The task: find the biaxial strain in the (0001) plane at which BaSrTi2O6 (R3m) has a minimum direct gap of 2.06 eV, to within 0.01 eV. We compute with PBEsol in Quantum ESPRESSO. Only -0.75, 0, +0.75 and +1.5 % are available as settings for the runs.

We start at 0 % and obtain 2.11 eV. Since the value is too high and the direction unknown, we add a run at +1.5 %. It returns 2.20 eV. Through the last two results, a straight line hits the target near -0.83 %. At -0.75 %, the nearest setting we can use, we get 2.06 eV. That is close enough to the target 2.06 eV, and the search ends. It takes three runs in total.